Among 11 crystals that contain tin, we look for a density of 5.854 g/cm³, give or take 0.100 g/cm³. The candidates are calculated one after another using rev-vdW-DF2 in VASP 6.6.1.

The candidates and their mean atomic mass, which is known in advance, are as follows.

| candidate | structure | mean atomic mass (u) |
|---|---|---|
| PtSnSe4 | P2/c | 104.95 |
| SnPbBr2O2 | P4mm | 86.29 |
| MgGe2SnTe5 | P3m1 | 102.92 |
| CrWSn2S8 | Pmm2 | 60.81 |
| Ta4Ge3Sn4C5 | P3m1 | 92.29 |
| TiSn3SeS7 | P3m1 | 58.95 |
| Sn4SeS3 | Pm | 81.25 |
| FeSnS3 | R3m | 54.15 |
| WSnO5 | Pmc2_1 | 54.65 |
| Ge3Sn2C3 | P3m1 | 61.42 |
| GeSn3Se8 | C2/m | 88.38 |

In earlier results for crystals that contain tin, mean atomic mass and density mostly rise together: a higher mean atomic mass tends to mean a higher density.

First up is PtSnSe4. Its density is 7.255 g/cm³.

We need to come down, so we try a lower mean atomic mass: Sn4SeS3 at 81.25 u, which gives 5.313 g/cm³.

Drawing a straight line through the two latest results suggests a mean atomic mass of about 87.85 u. The closest remaining candidate is GeSn3Se8 (88.38 u), which gives 5.770 g/cm³.

That lies close enough to 5.854 g/cm³, so this is the crystal the search was meant to find.